Target for this search: an isotopically pure lattice thermal conductivity at 300 K of 23.41 W/(m K), within 0.80 W/(m K), among 10 crystals of space group R3m that contain sulfur. Candidates are calculated in turn with PBEsol in VASP. Each candidate's Debye temperature, taken from earlier calculations, appears in the following table.

```
candidate   elastic Debye temperature (K)
Cd5TeSeS3                           190.9
Zn2BeS3                             417.4
Cd2TeS                              180.7
Zn2TeS                              267.6
ZnCdSeS                             240.4
ZnBeS2                              469.1
Zn5TeSeS3                           297.2
Mg2Cd2TeS3                          227.9
Zn3CdSeS3                           288.0
MgZnSeS                             289.9
```

Among crystals of space group R3m that contain sulfur, a higher Debye temperature has mostly gone with a higher isotopically pure lattice thermal conductivity at 300 K in earlier results, and the choice here follows this.

The search begins with Mg2Cd2TeS3, which gives 4.03 W/(m K). The value lies below the target. A candidate with a higher Debye temperature is needed. Zn2BeS3, at 417.4 K, gives 23.39 W/(m K). Being within the tolerance, this crystal concludes the search.